## Finding a crystal with a given band gap among crystals that contain yttrium

The aim is to find, among 13 crystals that contain yttrium, one with a band gap of 3.4 eV, within a tolerance of 0.2 eV. The calculations use LAK in VASP and are done one candidate at a time.

The volume per atom of each candidate is known from earlier calculations and is listed below.

```
candidate   structure  volume per atom (Å³)
YScAl2O6        P-3m1                11.238
YGa3       Cu3Au type                20.245
Sr2YFeO6        Fm-3m                13.339
Y2ScN3           Immm                13.950
YSc2N3         I4/mmm                12.913
YSc2InN4         P2/m                12.869
YNiC2            Amm2                12.493
Y2CuPSe2        I-4m2                29.291
YInH6O6           P-6                 8.643
YNi2Si2        I4/mmm                15.166
YAlN2          P4/mmm                12.309
YScH6O6           P-6                 8.229
YScAlN3          P3m1                11.633
```

Earlier results for crystals that contain yttrium show that those with a larger volume per atom mostly have a smaller band gap. This guides the choice of the next candidate.

We start with YSc2N3. Its band gap is 0.6 eV. Since the value falls short of the target, YScH6O6 was taken next because of its smaller volume per atom of 8.229 Å³. The result is 4.4 eV. The last two results, joined by a straight line, suggest a volume per atom of about 9.462 Å³. Among those left, YInH6O6 (8.643 Å³) is closest. The result is 3.5 eV. That matches the target of 3.4 eV, so this crystal is the one sought.